Finding the biaxial strain in the (001) plane at which GaSb (zinc blende) reaches a target band gap

The task is to find the biaxial strain in the (001) plane at which GaSb (zinc blende) has a band gap of 0.912 eV, to within 0.020 eV. Calculations with HSE06, performed in VASP 6.6.1, provide the answer. Calculations can be carried out only at the following settings: -2, -1, 0, +1 and +2 %.

The run at 0 % serves as a starting point and gives 0.801 eV. Too low so far. To find out which way the value moves, we try +1 % and obtain 0.632 eV.

The last two runs suggest, by a linear estimate, a setting of about -0.7 %. The closest one available is -1 %, and it yields 0.854 eV. The last step went in the right direction but not far enough, so the next run is made further on, at -2 %. It gives 0.906 eV. This agrees with the target of 0.912 eV within the tolerance, which concludes the search after four runs.